For AlIn3N4 (Cm), the density is to be brought to 6.145 g/cm³ within 0.010 g/cm³ by choosing the biaxial strain in the (001) plane. Runs use TPSS in VASP 6.6.1. The available settings are -1.5, -0.75, 0, +0.75 and +1.5 %, and no others.

Starting at -0.75 %, the value comes out at 6.176 g/cm³.

+0.75 % is tried next because the value so far is too high and stretching a crystal usually lowers its density. The result is 6.080 g/cm³.

On a linear estimate the target lies at about -0.27 %. The nearest setting that can be used is 0 %. It gives 6.127 g/cm³.

The results for -0.75 % and 0 % lie on either side of 6.145 g/cm³. These are adjacent settings, so there is nothing left to try, and neither is within the tolerance. Of the two, 0 % comes closer with 6.127 g/cm³. Interpolating linearly gives about -0.28 % for the target.